Which of 10 crystals that contain hafnium had a longitudinal speed of sound of 5.324 km/s, within 0.090 km/s? To find out, we calculated the longitudinal speed of sound of one candidate at a time, using MACE-MPA-0 in MACE 0.3.16. To guide the search, we used the mean atomic mass, which was already known for all candidates. The table below gives it.

```
candidate	structure	mean atomic mass (u)
Hf2VRh	P4/mmm	127.71
HfTaMoSi6	P2	69.32
Hf2NbSiC4	P3m1	65.75
HfTa2N3	P-6	97.07
MgHfSi	P6_3/mmc	76.96
Mg2ZrHfO6	P4/mmm	41.43
ZrHfTi2N4	C2/m	52.68
HfTaSi2	P4/mmm	103.90
ZrHf2CN2	I4mm	81.37
ZrHfCo4Ge4	Cmmm	79.60
```

We used a trend seen in earlier results for crystals that contain hafnium: those with a higher mean atomic mass mostly had a lower longitudinal speed of sound. This guided which candidate we picked. We started with Mg2ZrHfO6. Its longitudinal speed of sound was 7.097 km/s. Since the value was too high, the next candidate needed a higher mean atomic mass. We took ZrHf2CN2 (81.37 u), which gave 6.679 km/s. The result was above the target. We therefore picked HfTaSi2, with a higher mean atomic mass of 103.90 u, and got 4.823 km/s. A straight line through the last two results gave about 97.82 u for the mean atomic mass we needed. The closest candidate still available was HfTa2N3, at 97.07 u, and it gave 5.274 km/s. The value lay within the tolerance, so this crystal was the one, and the search was complete after four runs.